This example searches among 11 bismuth-doped crystals. The goal is a change in volume per atom of 3.74 %, within 0.20 %. Each run calculates one candidate with r2SCAN in VASP.

Start with what is known. Earlier calculations give the following distances to the site's neighbours for the candidates.

```
candidate   crystal structure                      defect  mean distance to neighbours (Å)
ZrTi2N3                 P-3m1  Bi-doped, cell of 24 atoms                            2.368
Mg2TiSiO6                  R3  Bi-doped, cell of 40 atoms                            2.185
WGe2                   I4/mmm  Bi-doped, cell of 27 atoms                            2.824
Nb2VCN2                 P-6m2  Bi-doped, cell of 24 atoms                            2.371
ZnCd2HgTe4               P3m1  Bi-doped, cell of 32 atoms                            2.785
Cu2ZnSnS4               I-42m  Bi-doped, cell of 32 atoms                            2.631
Si3Ge3N8                   C2  Bi-doped, cell of 28 atoms                            2.170
LaY2AlO6                   R3  Bi-doped, cell of 30 atoms                            2.371
HfSi2                    Cmcm  Bi-doped, cell of 30 atoms                            2.839
GaN                  wurtzite  Bi-doped, cell of 36 atoms                            2.286
Hf2CN                   P-3m1  Bi-doped, cell of 36 atoms                            2.472
```

To choose, we look at earlier results for bismuth-doped crystals. There, a smaller change in volume per atom mostly goes with a larger distance to the site's neighbours. The search begins with Bi-doped Si3Ge3N8, which gives 6.26 %. Too high. We move to a larger distance to the site's neighbours and choose Bi-doped Hf2CN (2.472 Å). This gives 2.22 %. A linear estimate from the last two results gives a distance to the site's neighbours of about 2.358 Å. Among the crystals left, Bi-doped ZrTi2N3 is nearest, at 2.368 Å. There we get 3.34 %. We are too low. A crystal with a smaller distance to the site's neighbours should help. Bi-doped GaN has 2.286 Å and gives 3.68 %. This crystal is the one we were looking for.